# InP (zinc blende): solving for the biaxial strain in the (110) plane that yields a given minimum optical phonon frequency

This search looks for the biaxial strain in the (110) plane that brings the minimum optical phonon frequency of InP (zinc blende) to 296.7 cm⁻¹ within 1.0 cm⁻¹, using the unnamed code with LDA+SOC. The settings available for a run are -2, -1, +1 and +2 %, and nothing in between.

To begin, we calculate at -1 %. The result is 307.9 cm⁻¹.

That is too high, and one run does not tell us which way to go, so we try -2 % next. It gives 311.8 cm⁻¹.

Drawing a straight line through the last two points puts the target near +1.9 %. We run at +2 %, the closest setting we can use, and get 288.8 cm⁻¹.

A linear estimate from the last two runs suggests +0.6 %. The nearest setting on offer is +1 %, and it gives 296.7 cm⁻¹.

Since the value is within the tolerance, the workflow stops at this point.